We want the pressure at which NbSiAs (P4/nmm) has a basal-plane product of resistivity and mean free path of 43.951 ×10⁻¹⁶ Ω m², within 0.050 ×10⁻¹⁶ Ω m². The calculations for this are done with r2SCAN in the unnamed plane-wave code. The available settings are 0, 2, 4 and 6 GPa, and runs can only be done at these values.

At 0 GPa, the first calculation gives 46.911 ×10⁻¹⁶ Ω m². Here is what we know so far: the first run used the end of the range, and its value is too high. The remaining settings all lie on one side of it. Trying 4 GPa next, we get 43.923 ×10⁻¹⁶ Ω m². That is close enough to the target of 43.951 ×10⁻¹⁶ Ω m², so the search stops here after two runs. Between the runs, the value should pass 43.951 ×10⁻¹⁶ Ω m² at about 3.96 GPa, if we interpolate.